This section searches 12 crystals of space group Pm for a minimum direct gap of 0.62 eV, within 0.09 eV. Calculations are done individually with VASP 6.6.1, using r2SCAN. Values of formation energy for each candidate, from earlier calculations, are listed below.

\begin{tabular}{lr}
\hline
candidate & formation energy (eV/atom) \\
\hline
MgCdGe2O4 & -1.553 \\
AlIn7N8 & -0.283 \\
Sn6Pb2Te2Se5S & -0.446 \\
Si4Ge11Sn & 0.044 \\
RbAuH2S2 & -0.427 \\
Zn5HgSe6 & -0.731 \\
AlGaIn2N4 & -0.550 \\
ScGa3N4 & -0.936 \\
Mg3Zn5O8 & -2.139 \\
Sc3Al3Ga2N8 & -1.452 \\
Zn3HgTe2Se2 & -0.561 \\
Zr3TiSe2O6 & -2.982 \\
\hline
\end{tabular}

The selection uses a trend from earlier results for crystals of space group Pm: where the formation energy is higher, the minimum direct gap is mostly smaller. The search starts with AlIn7N8, which gives 0.36 eV. The result falls short of the target. The next candidate has a lower formation energy: Zn3HgTe2Se2 (-0.561 eV/atom), which gives 0.67 eV. This is the required crystal. The search is complete after two runs.